HgTe (zinc blende): transverse speed of sound controlled by pressure

At what pressure does HgTe (zinc blende) have a transverse speed of sound of 1.018 km/s, within 0.020 km/s? Calculations with PBEsol in VASP answer this. Runs exist for 0, 2, 4, 6 and 8 GPa only.

A first calculation at 0 GPa returns 1.346 km/s. Too high a value at the very first setting, which lies at one end of the range, leaves settings on one side only. Of these, 2 GPa is tried next and gives 1.278 km/s. A straight line through the last two runs reaches the target at about 9.6 GPa. The nearest available setting is 8 GPa, which gives 1.021 km/s. With that, the result lies within the tolerance, and the search stops after three runs.